The aim of this search is to find the strain along [0001] under uniaxial stress at which the density of GaInAsP (P3m1) reaches 5.093 g/cm³, within 0.005 g/cm³. Each setting is checked by a calculation with PBEsol in VASP 6.6.1. Runs are possible only at the following settings: -3, -2, -1 and 0 %.

At 0 %, the starting point, the result is 5.020 g/cm³. The value obtained so far is too low. Because stretching a crystal usually lowers its density, the search moves to -1 %, which gives 5.049 g/cm³. The value approached the target but did not reach it, so the next run is made further along, at -2 %, giving 5.077 g/cm³. Drawing a straight line through the two most recent results puts the target near -2.6 %, so the next run uses the closest available setting, -3 %, and obtains 5.104 g/cm³. The search ends without a setting that satisfies the tolerance. Its best result comes from -3 %, at 5.104 g/cm³. Since the target of 5.093 g/cm³ falls between the values for the adjacent settings -3 % and -2 %, a linear estimate between them puts the matching setting near -2.6 %.